The objective is a band gap of 2.02 eV for Si2GeSnO8 (Pmmm), to within 0.01 eV, by adjusting the strain along [010] under uniaxial stress. Each run is a revPBE+D3(BJ) calculation in CP2K 2026.2. Only the following settings can be evaluated: 0, +0.5, +1 and +1.5 %.

A first calculation at 0 % yields 2.06 eV. The first run used the setting at one end of the available range, and its result was too high. Only settings on one side therefore remain, and the next run uses +1 %. It gives 1.99 eV. A straight line through the last two runs reaches the target at about +0.57 %. The nearest available setting is +0.5 %, which gives 2.02 eV. This satisfies the tolerance, and the search is concluded.